Screening of crystals of space group Im-3m for a given volume per atom

This report covers a search among 12 crystals of space group Im-3m for a volume per atom of 29.10 Å³ within 0.70 Å³. Each candidate is calculated separately with PET-OMAD-S in UPET.

Candidates and their known mean atomic masses:

| candidate | mean atomic mass (u) |
|---|---|
| Sc4Ag3Rh | 75.8 |
| Al4Co3Ru | 48.2 |
| K3W4O12 | 55.0 |
| Li3W4O12 | 49.9 |
| Al3Ru4Si | 64.2 |
| SrCa4La3 | 83.1 |
| YSc3Cu4 | 59.7 |
| Ti3Ru4Si | 72.0 |
| Mg4AgAu3 | 99.5 |
| Na3W4O12 | 52.4 |
| Al3Ru4Ge | 69.7 |
| Sc4Co7Ge6 | 60.5 |

In earlier results for crystals of space group Im-3m, mean atomic masses and volumes per atom mostly moved in the same direction: a higher mean atomic mass, a larger volume per atom. This trend guides the selection here.

1. First candidate: Al4Co3Ru. Calculated volume per atom: 11.78 Å³.
2. This is too low, so a crystal with a higher mean atomic mass is next: SrCa4La3, with 83.1 u. It gives 39.03 Å³.
3. By a linear estimate the target corresponds to a mean atomic mass of about 70.4 u. The nearest remaining candidate, Al3Ru4Ge (69.7 u), gives 13.13 Å³.
4. A straight line through the last two results puts the target at a mean atomic mass of about 78.0 u. Of the remaining candidates, Sc4Ag3Rh (75.8 u) is nearest. It gives 18.38 Å³.

Result of four runs: the target of 29.10 Å³ was not reached. According to the data collected and the rule used to choose candidates, the wanted crystal should have its mean atomic mass between 75.8 u and 83.1 u. No untried candidate lies in that interval. The nearest value was 39.03 Å³, for SrCa4La3.